Here the search is over 8 sheets that contain phosphorus for an electron affinity of 4.2 eV, allowing 0.1 eV. The calculations are done one at a time with r2SCAN in GPAW.

From earlier calculations, the band gap of each candidate is already known:

```
candidate  band gap (eV)
SbPO4               5.04
CrPS4               1.43
AlP                 2.81
Ga3P2N              1.54
SnPHO3              4.60
GaP                 1.79
Cr2AsPS8            0.85
BP                  1.09
```

To choose the next candidate, it helps that for sheets that contain phosphorus a larger band gap has mostly gone with a smaller electron affinity in earlier results.

The first candidate is SbPO4, with an electron affinity of 1.9 eV. That is too low, so the next candidate should have a smaller band gap: GaP, with 1.79 eV. It gives 3.8 eV. A straight line through the last two results puts the target at a band gap of about 1.11 eV. Of the remaining candidates, BP is closest, at 1.09 eV, and it gives 4.2 eV. So this is the one, and the search ends after three runs.